For SiGe (zinc blende), the shear strain between [110] and [001] is adjusted until the band gap comes to 0.413 eV, within 0.010 eV. The band gap is calculated with PBEsol in GPAW 26.7.0. Runs are available only at 0, +1.12, +2.25 and +3.38 %.

At 0 %, the first run gives 0.471 eV.

The starting setting was the most extreme one available. Its value exceeded the target. Settings on the far side do not exist, so the search moved the other way. With +1.12 %, the value is 0.415 eV. No further runs are needed. The tolerance is met.